The question is at which biaxial strain in the (110) plane the band gap of TlClO4 (F-43m) reaches 4.551 eV, within 0.004 eV. I answer it with PBE calculations in VASP. The protocol allows runs at 0, +0.75, +1.5 and +2.25 % and at no other settings.

The first run, at 0 %, gives 4.575 eV. Because the starting setting was already at the edge of the range and its result was too high, the search can only move in one direction. I take +1.5 % and obtain 4.522 eV. From a straight line through the last two results, I expect the target near +0.68 %. At +0.75 %, the nearest setting I can use, the result is 4.550 eV. This is within the tolerance, so I stop here.